# Crystals that contain titanium: search by density

The task is to find, among 11 crystals that contain titanium, one with a density within 0.1 g/cm³ of 4.0 g/cm³. Each candidate requires a separate rigid-ion Morse calculation in LAMMPS. The mean atomic mass of each candidate is already known and is listed below.

```
candidate             mean atomic mass (u)
Sr2CaTi3O9 (P4/mmm)                     34
Ba2CaTi3O9 (P4/mmm)                     40
TiSi3O8 (Cmmm)                          22
TiSnO4 (P6_3mc)                         38
Mg4Ti2SiGeO12 (R3)                      24
ZrTiO4 (Cmmm)                           34
Ti3Zn2O8 (R-3m)                         31
SrCaTi2O6 (Cmcm)                        32
Ti3GeO8 (C2/m)                          29
ZrTiO4 (I4_1/a)                         34
BaSr2ZrTi2O9 (P-3m1)                    43
```

Among crystals that contain titanium, a higher mean atomic mass has in earlier results mostly gone with a higher density. The choice of candidates follows this rule.

Calculation begins with SrCaTi2O6, which gives 4.5 g/cm³.

Since the value lies above the target, Ti3GeO8 is chosen for its lower mean atomic mass of 29 u. It yields 4.7 g/cm³.

For Ti3GeO8 the value departs from the target against the expected trend. Factors other than the mean atomic mass evidently contribute, and the search proceeds. Since the value lies above the target, Mg4Ti2SiGeO12 is chosen for its lower mean atomic mass of 24 u. It yields 4.0 g/cm³.

The tolerance is met, and this crystal is the one looked for. The search took three runs.